# Determination of the pressure yielding a specified change in volume per atom for Te (P3_121)

A change in volume per atom of -9.224 %, within 0.400 %, was sought for Te (P3_121) by varying the pressure. All runs were performed with PBE+D3(BJ) in the unnamed plane-wave code. Calculations can be performed only at the following settings: 1.5, 3, 4.5 and 6 GPa.

The first run, at 6 GPa, gave -11.554 %. Since the first run, at the outermost setting, gave too low a value, only one direction was left open. Accordingly, 3 GPa was examined next, and -6.898 % was obtained. A straight line through the last two runs reaches the target at about 4.5 GPa. The nearest available setting, 4.5 GPa, gave -9.407 %. This result is within the tolerance, so the search was concluded.